Target volume per atom of MgAu2F12 (P-4m2) reached through the pressure

The pressure at which the volume per atom of MgAu2F12 (P-4m2) reaches 14.111 Å³, within 0.050 Å³, is sought by calculations with r2SCAN+D3(BJ) in VASP. No settings other than 0, 0.5, 1, 1.5 and 2 GPa were considered in the runs.

At 0.5 GPa, the first run yields 14.728 Å³. It is known that pressure lowers the volume per atom. As the current value is too high, 1 GPa is run next and gives 14.495 Å³. Linear estimation from the last two results gives about 1.82 GPa. At 2 GPa, the nearest setting available, 14.113 Å³ is obtained. With 14.113 Å³ at 2 GPa, the target is reached, and the search is completed after three runs.